We now ask which of 8 crystals that contain sulfur has a Debye temperature of 168.7 K, within 6.0 K. The Debye temperature is calculated with SevenNet-l3i5 in SevenNet, one candidate at a time. Earlier calculations provide the mean nearest-neighbour distance of every candidate, which we collect here.

```
candidate,mean nearest-neighbour distance (Å)
Sr2Li2SeSF2 (P4mm),2.501
Mg2GeSnS6 (R3),2.471
Mg4TeSeS2 (Cm),2.534
Zn3CdSe3S (R3m),2.452
PbS (rock salt),3.004
Zn2Hg2Te3S (Pmm2),2.610
Mg2TeS (P4/mmm),2.797
LaFeSO2 (P4/mmm),2.239
```

In earlier results for crystals that contain sulfur, crystals whose mean nearest-neighbour distance is larger mostly have a Debye temperature that is lower. This gives us a reasonable order in which to try the candidates.

The calculation for Zn3CdSe3S comes first and gives 226.6 K.

This is too high, so we turn to a crystal with a larger mean nearest-neighbour distance: Zn2Hg2Te3S, whose mean nearest-neighbour distance is 2.610 Å. It gives 165.6 K.

With this, the target of 168.7 K is met, and the search among the crystals ends.